# Matching a desired electron affinity across films that contain oxygen

The question here is which of 12 films that contain oxygen has an electron affinity of 1.63 eV, within 0.10 eV, with the electron affinity calculated for one candidate at a time at the r2SCAN level in VASP 6.6.1. All crystals were first relaxed at the PBEsol level, and these structures were then used throughout.

The table below lists the band gap of each candidate, taken from earlier calculations.

\begin{tabular}{lrrr}
\hline
candidate & crystal structure & film & band gap (eV) \\
\hline
KLaTiO4(100) & P4/nmm & 5.7 Å & 2.713 \\
Y2ScAlO6(11-20) & P-6m2 & 5.3 Å & 3.456 \\
Si2N2O(010) & Cmc2\_1 & 5.5 Å & 3.125 \\
NaLiAl2O4(010) & C2/m & 7.1 Å & 3.795 \\
Ba2CuP2O8(001) & – & 13 Å, O at the surface & 1.357 \\
AlBiO3(11-20) & R3c & 5.4 Å & 2.802 \\
TiVO4(100) & Cmmm & 6.4 Å & 0.564 \\
ZrSiSO3(110) & – & 9 Å, S at the surface & 2.466 \\
LaYO3(010) & P2\_1/m & 7.5 Å & 3.405 \\
ZrSiO4(110) & F-43m & 11.7 Å & 1.569 \\
La2YCu3O6(110) & C2/m & 10.8 Å & 2.589 \\
SiO2(100) & Pna2\_1 & 12.7 Å & 2.943 \\
\hline
\end{tabular}

Earlier results for films that contain oxygen point to a common trend: where the band gap is larger, the electron affinity is mostly smaller. This relation guided the choice of candidates. The first calculation, for Ba2CuP2O8(001), returns 4.22 eV. Because the last value is too high, SiO2(100) is chosen next for its larger band gap of 2.943 eV, yielding 4.25 eV. Contrary to the guiding rule, the result for SiO2(100) lies further from the target, so factors other than the band gap also play a part. Because the last value is too high, NaLiAl2O4(010) is chosen next for its larger band gap of 3.795 eV, yielding 1.73 eV. As this result meets the target within the tolerance, this crystal is the one being looked for, and the search was complete after three runs.